# Minimum direct gap among crystals that contain gallium

The task is to find, among 11 crystals that contain gallium, one with a minimum direct gap of 1.12 eV, within 0.06 eV. Candidates are calculated one by one with r2SCAN in VASP 6.6.1. The geometries used here were relaxed with LDA first. The following table gives the mean atomic mass, known in advance, for all candidates:

```
candidate,mean atomic mass (u)
Ga3InAs2P2 (Amm2),67
Ga7InP8 (P3m1),53
GaAl3As4 (Cm),56
Sc4GaCuO8 (F-43m),32
AlGaIn2As4 (R3m),78
Al2GaInS6 (R3),43
GaAlSb2 (Cm),85
Ga2InP3 (Imm2),58
Cs4VGaP4 (I222),78
GaIn2AsP2 (Imm2),73
GaInP2 (P3m1),62
```

The choice is guided by earlier results. For crystals that contain gallium, a higher mean atomic mass mostly means a smaller minimum direct gap. The search begins with Ga7InP8. The result is 1.33 eV. This is too high. The next candidate should have a higher mean atomic mass. Ga2InP3, at 58 u, gives 1.94 eV. The result for Ga2InP3 moved away from the target, against the rule of thumb. So the mean atomic mass is not all that counts. The search continues. Since the result is too high, the next choice is AlGaIn2As4, with a higher mean atomic mass of 78 u. The calculation gives 0.49 eV. Drawing a straight line through the last two points gives a mean atomic mass near 69 u. Ga3InAs2P2, at 67 u, is the nearest remaining choice. It yields 1.11 eV. This crystal meets the target. No further candidates are needed.